**Tuning the mean nearest-neighbour distance of NbVZnCdO7 (P1) by biaxial strain in the (001) plane**

Which biaxial strain in the (001) plane gives NbVZnCdO7 (P1) a mean nearest-neighbour distance of 1.817 Å, within 0.001 Å? Runs with PBE in the unnamed code are used to find it. Runs are available only at -3, -2, -1 and 0 %.

The first run, at 0 %, gives 1.831 Å. The last result was too high. The next setting was chosen on the side indicated by a known effect. That effect is that stretching a crystal usually moves its atoms apart. With -2 %, the value is 1.822 Å. From a straight line through the last two runs, the target lies at about -3.1 %. At -3 %, the nearest setting, the result is 1.818 Å. The target of 1.817 Å is reached within the tolerance. The search ends here after three runs.